**Locating the pressure that gives Si3Ge2 (Cm) a chosen lattice parameter b**

This brief seeks the pressure that brings the lattice parameter b of Si3Ge2 (Cm) to 3.889 Å within 0.002 Å, using MACE-MPA-0 in MACE 0.3.16. The available settings are limited to 0, 1, 2 and 3 GPa.

A first run at 1 GPa yields 3.918 Å. Current value: too high. As pressure usually shortens the lattice parameters, the search turns to 2 GPa, which returns 3.904 Å.

By a linear estimate the target lies at about 3.1 GPa. The nearest setting is 3 GPa, and it returns 3.890 Å. That meets the target of 3.889 Å within the tolerance, and the search stops after three runs.